## Matching a target static permittivity within crystals that contain calcium

We are looking for a crystal among 12 crystals that contain calcium with a static permittivity of 3.64, give or take 0.90. Each candidate is calculated in turn with PBE in the unnamed code. We start from the minimum direct gap of the candidates, which earlier calculations have already provided.

| candidate | structure | minimum direct gap (eV) |
|---|---|---|
| Ba2CaTeO6 | Fm-3m | 3.092 |
| Ca2BrCl3 | P-6m2 | 4.000 |
| CaClF | P4/nmm | 5.680 |
| CaS | rock salt | 3.182 |
| CaH2 | Pnma | 3.749 |
| CaO | rock salt | 4.035 |
| CaF2 | fluorite | 7.394 |
| CaSnB2O6 | R-3 | 4.046 |
| Ba2CaWO6 | I4/m | 2.941 |
| CaSO4 | F-43m | 4.971 |
| KCaCO3F | P-6m2 | 4.367 |
| Ba2CaMoO6 | I4/m | 2.233 |

The choice is guided by a trend seen in earlier results for crystals that contain calcium: the ones with a larger minimum direct gap mostly have a lower static permittivity.

1. First up is CaO, with a static permittivity of 16.70.
2. Too high, so the next candidate should have a larger minimum direct gap. We take CaSO4 (4.971 eV) and get 3.44.

This crystal meets the target of 3.64 within the tolerance, and the search ends.